This search goes through 8 niobium-doped crystals that contain nitrogen, calculating the change in volume per atom of each in turn with PBE in Quantum ESPRESSO, until one reaches −0.815 % within 0.040 %.

Each candidate's distance to the site's neighbours, known from earlier calculations, is shown in the table.

| candidate | crystal structure | defect | mean distance to neighbours (Å) |
|---|---|---|---|
| HfWCN | P3m1 | Nb-doped, cell of 36 atoms | 2.31 |
| Zr4CN3 | R-3m | Nb-doped, cell of 32 atoms | 2.29 |
| TaNO | P2_1/c | Nb-doped, cell of 24 atoms | 2.11 |
| ZrHfCN | R3m | Nb-doped, cell of 28 atoms | 2.30 |
| HfN | rock salt | Nb-doped, cell of 54 atoms | 2.31 |
| TiN | rock salt | Nb-doped, cell of 32 atoms | 2.17 |
| HfTi2MoN4 | P3m1 | Nb-doped, cell of 32 atoms | 2.24 |
| WN | WC type | Nb-doped, cell of 36 atoms | 2.22 |

For niobium-doped crystals that contain nitrogen, a larger distance to the site's neighbours has mostly gone with a smaller change in volume per atom in earlier results. The choice is guided by that. With Nb-doped ZrHfCN as the starting point, the result is −0.933 %. Since the result falls short of the target, Nb-doped Zr4CN3 follows, with a smaller distance to the site's neighbours of 2.29 Å, and yields −0.799 %. The search ends here, after two runs: this crystal meets the target, −0.815 %.